The question here is at which share of Zn replaced by Hg the lattice parameter a of ZnTe (zinc blende) reaches 6.22 Å, within 0.02 Å. I answered it with PET-OMAD-S calculations in UPET. Runs are possible only at the following settings: 0, 25, 50, 75 and 100 %.

The first calculation is at 50 %. The result is 6.29 Å. So far the value is too high. A single run cannot show the direction. The next run is at 75 %. It gives 6.41 Å. A linear estimate from the last two runs puts the target near 35 %. The closest setting I can use is 25 %. The result there is 6.18 Å. No setting meets the target of 6.22 Å. It falls between the results for 25 % and 50 %, which are neighbours. Both results miss the tolerance. The best choice is 25 %, which gives 6.18 Å. Linear interpolation puts the target at about 34 %.